**Screening crystals that contain silicon by minimum direct gap**

This memo tracks a search through 12 crystals that contain silicon for a minimum direct gap of 4.5 eV, within 0.1 eV. Each candidate is run separately with PBEsol in SIESTA 5.4.2. Structural relaxation was done separately and earlier, with r2SCAN.

Here is the known mean atomic mass for every candidate.

```
candidate,structure,mean atomic mass (u)
MgSiO3,Imm2,20.08
Si4GeC5,P3m1,24.50
VCoSi,half-Heusler,45.99
HfSi3Ge2N8,Pm,37.15
RuSi,P2_13,64.58
ZrSiO4,P2,30.55
YNbSiGeO8,I-4m2,34.21
SiGe3O8,Pmmm,31.16
ZrSi3Ge2N8,Cc,30.91
TiSiO4,P2,23.32
NbAlSiGeO8,I-4m2,29.05
HfSiO4,P2,45.10
```

Among crystals that contain silicon, those with a higher mean atomic mass mostly have a smaller minimum direct gap, judging by earlier results. That shapes which candidate we try.

First up is TiSiO4, with a minimum direct gap of 4.0 eV. The result is below target, so a lower mean atomic mass is called for. MgSiO3 has 20.08 u and comes out at 4.6 eV. This crystal fits the requirement, which wraps up the search after two runs.